The aim of this search is to find which of 12 crystals that contain germanium has a minimum direct gap of 4.290 eV, within 0.200 eV. The minimum direct gap is calculated with WC in GPAW for one candidate at a time. The crystal structures used here had been relaxed beforehand with PBEsol.

Each candidate's mean atomic mass is known from the outset and is listed below.

| candidate | structure | mean atomic mass (u) |
|---|---|---|
| HfSiGeSnO8 | Imm2 | 43.8 |
| Ge2Sn2Te3Se | Cm | 105.6 |
| Si3Ge3N8 | Pm | 29.6 |
| GeCS4 | I-4 | 35.5 |
| Si2GeO6 | C222 | 25.0 |
| GeTeO4 | Cmmm | 44.0 |
| Si3Ge2SnN8 | C2 | 32.9 |
| SiGeO4 | C222_1 | 27.5 |
| Si3GeO8 | C2/m | 23.7 |
| Li4GeO4 | Cmcm | 18.3 |
| Si7Ge9 | Pm | 53.1 |
| Si2GeN4 | P2_1/m | 26.4 |

For crystals that contain germanium, it is known from earlier results that the mean atomic mass and the minimum direct gap mostly move in opposite directions: those with a higher mean atomic mass tend to have a smaller minimum direct gap. This served as a guide in choosing.

1. For Ge2Sn2Te3Se, the first candidate, the minimum direct gap is 0.369 eV.
2. Since the result lies below the target, the next candidate should have a lower mean atomic mass. This is GeTeO4, with 44.0 u, and its calculation gives 1.578 eV.
3. As this is below the target, the next candidate is Li4GeO4, whose mean atomic mass of 18.3 u is lower. Its calculation yields 4.228 eV.

With this result the search is complete: this crystal is the one that was looked for, and it took three runs to find it.